# Crystals of space group P4/mmm that contain silver: selection by elastic constant C12

This search covers 10 crystals of space group P4/mmm that contain silver. The target is an elastic constant C12 of 116.0 GPa, within 3.0 GPa, calculated with PBEsol in the unnamed plane-wave code for one candidate at a time. The table below lists the formation energy for each candidate, taken from earlier calculations.

```
candidate  formation energy (eV/atom)
Cu2AgIr                          0.18
Co2AgMo                          0.42
Ag2PtIr                          0.34
TiAg3                            0.02
AgRu3                            0.36
VAg3                             0.22
ZnNiAg2                          0.02
Zn2CuAg                         -0.08
GaInAg2                          0.01
Cu5Ag                            0.05
```

Among crystals of space group P4/mmm that contain silver, a higher formation energy has in earlier results mostly gone with a higher elastic constant C12. The search makes use of this. The search begins with GaInAg2. Its elastic constant C12 is calculated as 70.6 GPa. This is too low, so a crystal with a higher formation energy is taken next: VAg3, whose formation energy is 0.22 eV/atom. It gives 118.2 GPa. With the target at 116.0 GPa, this result is close enough, and the search concludes with this crystal.